Using UPET with PET-MAD-S 1.6, we search for the strain along [11-20] under uniaxial stress at which AlN (wurtzite) has a mean nearest-neighbour distance of 1.8891 Å, to within 0.0004 Å. Runs can be done at -1, 0, +1 and +2 %, but not at any setting in between or beyond.

A first calculation at +2 % yields 1.8905 Å.

The current result is too high. Given that stretching a crystal usually moves its atoms apart, the setting +1 % is the sensible next step, and it yields 1.8893 Å. That is close enough to the target of 1.8891 Å, so the search ends after two runs.